Tuning the mean nearest-neighbour distance of V5SiB2 (I4/mcm) by strain along [110] under uniaxial stress

For V5SiB2 (I4/mcm), the mean nearest-neighbour distance depends on the strain along [110] under uniaxial stress. Using PET-OMAD-S in UPET, we search for the strain along [110] under uniaxial stress that gives 2.1747 Å, within 0.0010 Å. Consider only -2, -1, 0, +1 and +2 %, since runs at any other setting are not possible here.

At 0 %, the calculation yields 2.1681 Å. The current result is too low. It is known that stretching a crystal usually moves its atoms apart. The search therefore moves to +1 %, which gives 2.1714 Å. From the last two runs, a linear estimate gives +2.0 %. The run at the nearest setting, +2 %, yields 2.1747 Å. Since this agrees with the target 2.1747 Å within the tolerance, the search stops here.